Our goal is a minimum direct gap of 2.01 eV, within 0.10 eV, among 11 crystals of space group R3m. We run TPSS in VASP on one candidate at a time. We start from the volume per atom of each candidate, which earlier calculations provide. The table shows the values.

```
candidate,volume per atom (Å³)
GeC,12.357
Sc2AlGaN4,10.264
Tl3AsS3,27.167
Si4GePbN8,9.808
SiGe3,22.752
Cd2TeS,30.865
AlPN2,10.458
AlBAs2,18.566
SiC,10.391
Zn2TeS,24.046
Tl3AsSe3,29.540
```

Earlier results for crystals of space group R3m show that those with a larger volume per atom mostly have a smaller minimum direct gap. We use this to guide the choice.

The search begins with Cd2TeS. Its minimum direct gap is 0.24 eV.

We are below the target. The next crystal, GeC, has a smaller volume per atom (12.357 Å³) and gives 2.93 eV.

A straight line through the last two results puts the target at a volume per atom of about 18.687 Å³. Among the remaining candidates, AlBAs2 comes nearest (18.566 Å³), and it gives 0.59 eV.

The search stops here with no hit. Judging from the results and the selection rule, the volume per atom of the wanted crystal should lie between 12.357 Å³ and 18.566 Å³, and no candidate left on the list has a volume per atom in that window. For reference, the nearest value came from GeC: 2.93 eV.